The task is to determine the strain along [010] under uniaxial stress that brings the uniaxial stress of SiO2 (Ima2) to -0.05 GPa ± 0.02 GPa, by calculations with PET-MAD-S 1.6 in UPET. Results can be obtained at -1, -0.5, +0.5 and +1 %, but not at intermediate settings.

The first run, at +1 %, gives 0.22 GPa. The value so far is too high. Since more stretching needs more tensile stress, the next setting is +0.5 %. It gives 0.13 GPa. A straight line through the last two runs reaches the target at about -0.50 %. The nearest available setting is -0.5 %, which gives -0.04 GPa. With the target at -0.05 GPa, the result falls within the tolerance. The search therefore stops.